We used VASP with PBE+D3(BJ) to work out which pressure gave InAuI4 (C2/m) a lattice parameter b of 4.186 Å, allowing 0.007 Å either way. Only the settings 0, 1, 2, 3 and 4 GPa are admissible for the calculations.

At 0 GPa, the starting point, the calculation gave 4.219 Å. Since pressure usually shortens the lattice parameters, and our value was too high, we went to 2 GPa next. It came out at 4.154 Å. Joining the last two results with a straight line pointed to about 1.0 GPa for the target. The run at 1 GPa, the nearest available setting, gave 4.186 Å. That was within the tolerance, so we stopped there.